For AlSb (zinc blende), the aim is a volume per atom of 28.559 Å³, within 0.070 Å³, by adjusting the biaxial strain in the (001) plane. Each run is calculated with PET-MAD-S 1.6+D3(BJ) in UPET 0.3.1. No settings other than -3.6, -2.4, -1.2 and 0 % were accessible to the calculations.

The initial run at 0 % yields 29.099 Å³. It is known that stretching a crystal usually gives it more volume. As the current value is too high, the next run uses -2.4 % and gives 28.427 Å³. The results at -2.4 % and 0 % bracket the target. A run at -1.2 %, between the two, gives 28.783 Å³. The search ends without a match. The settings -2.4 % and -1.2 % are neighbours whose results bracket the target of 28.559 Å³, though both miss the tolerance. The closest result is that of -2.4 %, at 28.427 Å³, and a linear estimate puts the target at about -2.0 %.

The following table gives all runs in the order of their execution.

```
strain (%)  volume per atom (Å³)
0                         29.099
-2.4                      28.427
-1.2                      28.783
```